### In2Ni3Sb2 (C2/m): finding the biaxial strain in the (001) plane that gives a chosen density

Which biaxial strain in the (001) plane brings the density of In2Ni3Sb2 (C2/m) to 8.234 g/cm³, within 0.020 g/cm³? Calculations with PET-OMat-S, carried out in UPET 0.3.1, settle this. Runs are possible at -1.5, 0, +1.5 and +3 % and at no other setting.

The search starts at 0 %, where the value is 8.368 g/cm³.

At this stage the value is too high. Because stretching a crystal usually lowers its density, the search moves to +3 %. The result is 8.074 g/cm³.

A straight line through the last two runs reaches the target at about +1.4 %. The nearest available setting is +1.5 %, and it gives 8.222 g/cm³.

This lies within the tolerance. The search ends here.

For reference, the next table records every run in this section. The rows follow the order in which the runs were made.

<table>
<tr><th>strain (%)</th><th>density (g/cm³)</th></tr>
<tr><td>0</td><td>8.368</td></tr>
<tr><td>3</td><td>8.074</td></tr>
<tr><td>1.5</td><td>8.222</td></tr>
</table>